## Finding the shear strain between [1-100] and [0001] that gives Si6GeC5 (P31m) a chosen band gap

The target is a band gap of 1.40 eV for Si6GeC5 (P31m), within 0.01 eV. The setting to vary is the shear strain between [1-100] and [0001]. Each run uses LDA in CP2K 2026.2. The available settings are 0, +1.5, +3 and +4.5 %. No others can be used.

We start at 0 %. The result is 1.46 eV. An extreme setting was tried first. The value there is too high. Only one direction is left open. Setting +3 % is run next. It yields 1.40 eV. The target of 1.40 eV is met within the tolerance. The search stops here.